# Mean nearest-neighbour distance of MnFeNi2 (Pmmm) as a function of biaxial strain in the (100) plane

For MnFeNi2 (Pmmm), we searched for the biaxial strain in the (100) plane at which the mean nearest-neighbour distance equals 2.553 Å to within 0.003 Å, using PBE as implemented in GPAW. Runs could be performed only at -2, -1, 0, +1 and +2 %.

Starting at 0 %, we obtain 2.525 Å. Our value is too low. We know that stretching a crystal usually moves its atoms apart, so the next setting to try is +2 %, and it yields 2.552 Å. This meets the target of 2.553 Å: the run at +2 % gives 2.552 Å. The search needed two runs.